The goal is a density of 5.61 g/cm³ for Ba2SrTi3O9 (Cmmm), within 0.01 g/cm³. We vary the biaxial strain in the (001) plane and calculate each setting with rigid-ion Morse in LAMMPS 22 Jul 2025. The workflow accepts only -2, -1, 0, +1 and +2 % as settings, so the answer has to come from this list.

We start at 0 % and get 5.72 g/cm³. With the value too high, we turn to +1 %, because stretching a crystal usually lowers its density. This run gives 5.67 g/cm³. A straight line through the last two runs reaches the target at about +2.2 %. The nearest available setting is +2 %, which gives 5.61 g/cm³. The result falls within the tolerance, and we stop after three runs.